### Determination of the pressure at which Pt3Te4 (R-3m) attains a specified lattice parameter a

The pressure at which the lattice parameter a of Pt3Te4 (R-3m) reaches 4.0048 Å, within 0.0008 Å, is sought. It is determined by calculations with r2SCAN in VASP. Calculations are available only at the settings 0, 0.5, 1 and 2 GPa.

At 0 GPa, a value of 4.0081 Å is obtained.

Because pressure usually shortens the lattice parameters, a value that is too high indicates on which side the search should continue. Accordingly, 1 GPa is tried next, and 4.0003 Å is obtained.

The last two runs, joined by a straight line, put the target at roughly 0.42 GPa. The run is made at 0.5 GPa, the nearest available setting, and gives 4.0043 Å.

The target of 4.0048 Å is thus reached within the tolerance, and the search ends here.